We look for the strain along [010] under uniaxial stress at which MgCu2SiSe2S2 (Fmm2) has a band gap of 1.196 eV, within 0.003 eV, using PBEsol calculations in the unnamed plane-wave code. Calculations are available only at the following settings: 0, +1, +2 and +3 %.

The search begins at 0 %, with a result of 1.205 eV. Starting at an extreme setting gave a value above the target. The remaining candidates therefore all lie on one side, and +2 % is tried next. The result is 1.142 eV. Since the target falls between the runs at 0 % and +2 %, we try +1 %, between them, and obtain 1.190 eV. No available setting reaches the tolerance. The results for 0 % and +1 %, which are neighbours, lie on either side of the target of 1.196 eV. Choosing the closer one gives +1 % with 1.190 eV. On a straight line between them the target lies at about +0.6 %.